Search over biaxial strain in the (0001) plane for a prescribed volume per atom of TaAs (WC type)

The question addressed here is which biaxial strain in the (0001) plane gives TaAs (WC type) a volume per atom of 16.98 Å³, with a tolerance of 0.06 Å³. The answer is obtained from PBE calculations in GPAW. The set of admissible settings is restricted to -3, -1.5, 0, +1.5 and +3 %.

The search begins at +1.5 %, where the result is 17.95 Å³. At this stage the result is too high. It is known that stretching a crystal usually gives it more volume. The search therefore moves to 0 %, where the calculated value is 17.63 Å³.

Fitting a straight line to the two most recent runs gives an estimate of about -3.0 %. The nearest setting that can be used is -3 %, where the result is 17.00 Å³. This is sufficiently close to 16.98 Å³, and the search concludes at this point.